Search for the strain along [001] under uniaxial stress at which B3AsO6 (C2) reaches a given minimum direct gap

Goal: a minimum direct gap of 7.2 eV for B3AsO6 (C2), within 0.1 eV, by varying the strain along [001] under uniaxial stress. All runs use GLLB-SC in GPAW 26.7.0. Geometries were relaxed with r2SCAN in a preceding step. The available settings are 0, +1, +2 and +3 %. Runs at other settings are not possible.

A first run at 0 % yields 7.6 eV. The value from the first run, made at an end of the range, is too high. The settings left all lie on one side. The next run uses +1 % and yields 7.5 eV. The last step moved toward the target without reaching it. At +2 %, further on, the result is 7.4 eV. The direction was right but the step too short. Going further, to +3 %, gives 7.2 eV. That is close enough to 7.2 eV, and no further runs are made.